**Finding the strain along [0001] under uniaxial stress that gives Be2Fe (P6_3/mmc) a desired density**

At which strain along [0001] under uniaxial stress does the density of Be2Fe (P6_3/mmc) come to 5.01 g/cm³, within 0.01 g/cm³? We settle this by calculations with PBEsol in VASP 6.6.1. Calculations are available only at the following settings: -2.25, -1.5, -0.75 and 0 %.

Starting at 0 %, the result is 4.93 g/cm³. The value so far is too low. Since stretching a crystal usually lowers its density, the next setting to try is -0.75 %, which gives 4.96 g/cm³. Following a straight line through the previous two results leads to about -2.00 %, so the next run is at -2.25 %. It gives 5.01 g/cm³. This is within the tolerance, so the search ends here after three runs.